# Screening crystals of two elements for a target volume per atom

We have 9 crystals of two elements and want the one whose volume per atom is 9.087 Å³, give or take 0.700 Å³. Each candidate is calculated separately with SevenNet-0+D3(BJ) in SevenNet 0.13.0. For each candidate the mean atomic mass is already available:

```
candidate	structure	mean atomic mass (u)
GeO2	Pbcn	35
MgSe	zinc blende	52
GaN	rock salt	42
HgF	I4/mmm	110
SnS2	Pa-3	61
CdP2	P2_1/c	58
TiS3	P2_1/m	36
Si3N4	Fd-3m	20
HgBr	I4/mmm	140
```

Looking at earlier results for crystals of two elements, the ones with a higher mean atomic mass mostly show a larger volume per atom, so the mean atomic mass serves as a guide in the choice. The calculation for TiS3, the first candidate, gives 17.473 Å³. Too high. A lower mean atomic mass should help, so Si3N4 is next, with a mean atomic mass of 20 u, and it gives 8.303 Å³. A linear estimate from the last two results suggests a mean atomic mass of about 21 u. Among those left, GeO2 is closest with 35 u. Its result is 9.353 Å³. So this crystal is the one, found after three runs.